Finding the pressure that gives TaVN2 (P4/mmm) its wanted lattice parameter a

We ask at which pressure the lattice parameter a of TaVN2 (P4/mmm) reaches 2.9927 Å, within 0.0030 Å, and answer this with calculations using PBEsol in GPAW. We restrict the runs to 0, 2.5, 5 and 10 GPa, and no intermediate settings are computed.

We begin at 2.5 GPa and obtain 3.0070 Å. The current result is too high, and pressure usually shortens the lattice parameters. The next run therefore uses 5 GPa and yields 3.0001 Å. The linear estimate from the last two runs points to about 7.7 GPa. We run the nearest available setting, 10 GPa, and obtain 2.9867 Å. Neither 5 GPa nor 10 GPa brings the result within the tolerance, although the target of 2.9927 Å lies between their values. The search therefore reports 10 GPa as the closest, with 2.9867 Å, and estimates from a straight line between the two that the target lies at about 7.8 GPa.